For InCuO2 (R-3m), the lattice parameter a depends on the pressure. Runs with PBE in VASP find the pressure that gives 3.32 Å, within 0.01 Å. Calculations can be done at 0, 1.5, 3 and 6 GPa and at no other setting.

Run 1 is at 0 GPa. It gives 3.36 Å. The value so far is too high. Since pressure usually shortens the lattice parameters, the next setting is 3 GPa. It gives 3.32 Å. The target 3.32 Å is met within the tolerance. The search ends here.